Searching among crystals that contain carbon for a wanted density of states near the Fermi level

Among 9 crystals that contain carbon, I searched for the one whose density of states near the Fermi level is 0.208 states/eV per atom, with a tolerance of 0.010 states/eV per atom. I calculated the density of states near the Fermi level for each candidate in turn using rSCAN in Quantum ESPRESSO. For the geometry of each crystal I used structures relaxed earlier with PBEsol.

The candidates and their known mean atomic mass are given in the following table.

| candidate | structure | mean atomic mass (u) |
|---|---|---|
| NbAlC2 | P-6m2 | 35.98 |
| SiC | Cm | 20.05 |
| Nb4P3C | Pmmm | 59.57 |
| VMnC2 | P-6m2 | 32.48 |
| Hf2Nb3C2N3 | C2/m | 70.17 |
| TaSiC2 | P6_3mc | 58.26 |
| NbVC2 | P-6m2 | 41.97 |
| TaNbC2 | P-6m2 | 74.47 |
| TiCr3Al2C2 | P3m1 | 35.23 |

Since earlier results for crystals that contain carbon show that a higher mean atomic mass mostly means a higher density of states near the Fermi level, I used the mean atomic mass to decide where to look next.

1. The first candidate I calculated was TiCr3Al2C2, and its density of states near the Fermi level came out as 0.537 states/eV per atom.
2. To bring the result down, I went to SiC, which has a lower mean atomic mass (20.05 u). Its result was 0.201 states/eV per atom.

I took this crystal as the answer, having made two runs.